We look for a crystal with a formation energy of -1.91 eV/atom, allowing 0.07 eV/atom, among 11 crystals that contain tin. One candidate at a time is calculated with PBE+U in VASP. Previous calculations provide the volume per atom of each candidate. They are listed in the table below.

```
candidate             volume per atom (Å³)
Li2Mn2SnO6 (Cmce)                    11.69
Cr3SnPbO9 (Cc)                       14.90
KCoSn3O8 (Cm)                        13.18
Gd6Ga8Rh7Sn8 (Fm-3m)                 20.03
GdIr4Sn6 (I-42m)                     22.04
Eu5Sn2P6 (Pbam)                      26.50
MnSnAs2O8 (C2/c)                     14.26
Eu3Ga3Sn4 (I-43d)                    27.26
Ca2NiSn2O7 (P-42_1m)                 15.60
LiVSnO4 (Imma)                       12.03
Gd2Co2Ni7Sn (Cmmm)                   14.65
```

Earlier data on crystals that contain tin show a tendency that helps here. Those with a larger volume per atom mostly also have a higher formation energy, and the next candidate is chosen accordingly.

The search starts with Gd6Ga8Rh7Sn8, which gives -0.59 eV/atom. Since the result lies above the target, we turn to a crystal with a smaller volume per atom. This is LiVSnO4, at 12.03 Å³, and it gives -2.33 eV/atom. Joining the last two results by a straight line, the target falls at a volume per atom of roughly 13.96 Å³. Among those left, MnSnAs2O8 with 14.26 Å³ is nearest, and its result is -1.68 eV/atom. The last two points, on a straight line, reach the target at a volume per atom near 13.47 Å³. The nearest candidate still untried is KCoSn3O8 (13.18 Å³), which gives -1.92 eV/atom. This is close enough to -1.91 eV/atom, so this crystal is the answer to the search.